### Finding the pressure that gives CdS (P6_3mc) a set minimum direct gap

At which pressure does the minimum direct gap of CdS (P6_3mc) reach 1.100 eV, within 0.008 eV? PBE calculations in GPAW answer this. The available settings are 0, 1.5, 3 and 4.5 GPa, and no others.

The first run, at 4.5 GPa, gives 1.190 eV. Since the first run, at an extreme setting, came out too high, the search can only move in one direction. 1.5 GPa is next and yields 1.095 eV. That meets the target 1.100 eV within the tolerance. Search complete after two runs. Interpolation between runs puts the exact value of 1.100 eV at about 1.66 GPa.